Using PBE in VASP, we looked for the shear strain between [110] and [001] at which the mean nearest-neighbour distance of GaAs (zinc blende) comes to 2.454 Å, allowing a deviation of 0.002 Å. The available runs are restricted to 0, +2.25, +4.5 and +6.75 %, and intermediate settings were not computed.

We started at 0 %, which gives 2.489 Å. With the first run at an extreme setting giving too high a value, there was only one way to go, and +2.25 % was run next, giving 2.476 Å. A straight line through the last two runs reaches the target at about +6.1 %. The nearest available setting is +6.75 %, which gives 2.453 Å. This lies within the tolerance around the target of 2.454 Å, so the search ends after three runs.

All of these runs are collected in the following table in the order in which they were carried out.

<table>
<tr><th>strain (%)</th><th>mean nearest-neighbour distance (Å)</th></tr>
<tr><td>0</td><td>2.489</td></tr>
<tr><td>2.25</td><td>2.476</td></tr>
<tr><td>6.75</td><td>2.453</td></tr>
</table>